**InAs (zinc blende): finding the share of In replaced by Al that gives the wanted maximum zone-centre vibration frequency**

At what share of In replaced by Al does the maximum zone-centre vibration frequency of InAs (zinc blende) reach 364.1 cm⁻¹, within 8.0 cm⁻¹? We answer this with SevenNet-l3i5 calculations in SevenNet. Pick from 0, 25, 50, 75 and 100 %. Those are the only settings we can run.

The first try is at 75 %, and it gives 343.7 cm⁻¹.

The result is too low. To see which way to go, we need a second run. At 25 % we get 302.8 cm⁻¹.

From the last two runs, a linear estimate puts the target at about 100 %. We take 100 %, the closest available. It gives 364.6 cm⁻¹.

The search ends here, after three runs, since this result meets the target within the tolerance.